## NiRuSi2 (P2_1): biaxial strain in the (100) plane required for a target volume per atom

At what biaxial strain in the (100) plane does the volume per atom of NiRuSi2 (P2_1) come to 12.516 Å³, within 0.020 Å³? This is settled by calculations with PBE in the unnamed code. No settings other than -0.8, 0, +0.8 and +1.6 % were accessible to the calculations.

The search starts at 0 %, which gives 12.310 Å³.

Since stretching a crystal usually gives it more volume and the present value is too low, +1.6 % is the natural next setting. It yields 12.526 Å³.

The search thus ends after two runs, the target of 12.516 Å³ being met within the tolerance.